To find where the mean nearest-neighbour distance of HfTeS (single layer) equals 2.646 Å within 0.001 Å, we vary the biaxial strain in its plane and calculate each setting with PBEsol in GPAW 26.7.0. We compute this quantity only at -0.5, 0, +0.5 and +1 %.

The first run, at 0 %, gives 2.639 Å. Because stretching a crystal usually moves its atoms apart and the present value is too low, we choose +0.5 % as the next setting. It gives 2.642 Å.

A straight line through the last two runs reaches the target at about +1.17 %. The nearest available setting, +1 %, gives 2.646 Å. This result lies within the tolerance, and the search ends.